For CoRu3Si4 (Pm), the aim is a density of 7.585 g/cm³, within 0.010 g/cm³, and the quantity to be varied is the pressure. The calculations were carried out at the PBE level in VASP 6.6.1. Calculations are, however, available only at 0, 2, 4 and 6 GPa, so the answer must be drawn from these settings alone.

The first run, at 6 GPa, gives 7.652 g/cm³.

It is known that pressure raises the density. As the result obtained so far is too high, the search moves accordingly to 4 GPa, where the value is 7.586 g/cm³.

This agrees with the target of 7.585 g/cm³ to within the tolerance, and the search ends after two runs.